**Adjusting the biaxial strain in the (100) plane to set the density of Na3BN2 (P2_1/c)**

The question was at which biaxial strain in the (100) plane the density of Na3BN2 (P2_1/c) would reach 2.14 g/cm³, within 0.01 g/cm³. Calculations with PBEsol in VASP were used to answer it. Only the settings -1.6, -0.8, 0, +0.8 and +1.6 % were open to calculation.

At 0 %, the first calculation yielded 2.18 g/cm³. Because stretching a crystal usually lowers its density, and the value up to this point was too high, +0.8 % was taken as the next setting. It yielded 2.16 g/cm³. A straight line through the last two runs reached the target at about +1.60 %. The nearest available setting was +1.6 %, which gave 2.14 g/cm³. It fell within the tolerance, so the search stopped at this point.

All calculations mentioned in this section appear below, listed in the sequence in which they were run.

```
strain (%),density (g/cm³)
0,2.18
0.8,2.16
1.6,2.14
```